For TiNb3N4 (Imm2), the share of N replaced by C is varied until the lattice parameter b reaches 11.3655 Å within 0.0020 Å, with each run calculated by MACE-MPA-0 in MACE. At settings other than 0, 5, 12.5 and 25 %, no runs could be done.

The first run, at 12.5 %, gives 11.3421 Å. This lies below the target. To find out which way to go, a second run is made at 5 %, and it gives 11.3327 Å.

A straight line through the last two runs reaches the target at about 31.2 %. The nearest available setting is 25 %, which gives 11.3650 Å. This is within the tolerance, so the search ended after three runs.